It is to be found which of 14 crystals of space group Cmmm reaches a Young's modulus of 44.36 GPa to within 10.00 GPa. For this, SevenNet-l3i5 calculations in SevenNet 0.13.0 are run on one candidate at a time.

Values of volume per atom from earlier calculations are given below for each candidate.

```
candidate   volume per atom (Å³)
Ta3Nb                       18.4
MgHgF4                      14.3
HfSiO4                      10.3
CrGeO4                       9.8
ZrSiO4                      10.7
TiMo3                       16.0
HfTi2TaO8                   11.6
Mg2ZnSnO4                   11.7
CaCdF4                      16.2
Ba3HfSn2O9                  14.7
YTaO4                       13.7
NbPO4                       10.0
Hf2Ag                       20.5
ThLaPt4Si4                  18.4
```

Earlier results for crystals of space group Cmmm show that those with a larger volume per atom mostly have a lower Young's modulus. This trend is used to guide the choice of candidates.

A first calculation was made for NbPO4, giving 270.39 GPa.

Since the result was too high, Ta3Nb was chosen next for its larger volume per atom of 18.4 Å³. A value of 48.61 GPa was obtained.

The result matches the target, 44.36 GPa, and this crystal is accepted. The search is completed after two runs.